This search looks for a crystal among 11 crystals of space group R-3 whose minimum direct gap comes to 2.578 eV, to within 0.100 eV. Each is calculated in turn with PBE in SIESTA 5.4.2. Geometry came from a prior PBEsol relaxation.

Candidates with their known mean atomic mass:

| candidate | mean atomic mass (u) |
|---|---|
| InAg6AuS4 | 90.60 |
| Ti3SiO8 | 24.97 |
| CaMgSi2O6 | 21.65 |
| Ba2LaTaO6 | 69.05 |
| Na2TaNbO6 | 41.58 |
| Al2O3 | 20.39 |
| Ba2LaSbO6 | 63.13 |
| CaMgC2O6 | 18.44 |
| CaMgGe2O6 | 30.56 |
| Li8ZrO6 | 16.18 |
| Ba2TaBiO6 | 76.06 |

Earlier results for crystals of space group R-3 show that a higher mean atomic mass mostly comes with a smaller minimum direct gap. This guides the choice of candidate. Starting point CaMgC2O6, result 5.430 eV. The result is above target, so Ba2LaTaO6, with a higher mean atomic mass of 69.05 u, is next. It gives 3.784 eV. This is too high, so a crystal with a higher mean atomic mass comes next: InAg6AuS4, whose mean atomic mass is 90.60 u. It gives 0.789 eV. Linear estimate: mean atomic mass near 77.73 u. Ba2TaBiO6, at 76.06 u, is nearest among those left and gives 2.576 eV. This crystal meets the target within tolerance. The search stops here.